The aim is to find the biaxial strain in its plane at which Hf2Pt2Se3S5 (single layer) has a band gap of 1.74 eV, to within 0.02 eV. The runs use HSE06@PBE in GPAW. The structures come from an earlier relaxation with PBEsol. Keep in mind that runs are restricted to 0, +0.75, +1.5 and +3 %.

A first run at 0 % comes out at 1.57 eV.

We started at the end of the range, and the result came out too low. That leaves settings on one side only. Next is +0.75 %, which gives 1.67 eV.

Going by a straight line through the last two results, the target should be near +1.28 %. At +1.5 %, the nearest setting, we get 1.75 eV.

Close enough to the target of 1.74 eV. The search ends after three runs.